At which share of Te replaced by S does the formation energy of Bi2Te2Se (P2/m) reach -0.2918 eV/atom, within 0.0100 eV/atom? This is answered by calculations with PBE+D3(BJ) in Quantum ESPRESSO 7.5. The possible settings for a run are limited to 0, 25, 50, 75 and 100 %, so the answer has to be found among these values.

At 100 %, the starting point, the calculation gives -0.4607 eV/atom. At the outer end of the range, the first run fell short of the target. This leaves one direction open, and the protocol continues with 75 %. The value obtained there is -0.3681 eV/atom. From the last two results a linear estimate of 54 % follows. The nearest available setting to this is 50 %, which gives -0.3416 eV/atom. A straight line through the last two runs reaches the target at about 3 %. The nearest available setting is 0 %, which gives -0.2677 eV/atom. The last two runs, joined by a straight line, point to roughly 16 %. The closest setting that can be used is 25 %, and it yields -0.2963 eV/atom. The deviation from the target is now within the tolerance. The search therefore ends after five runs.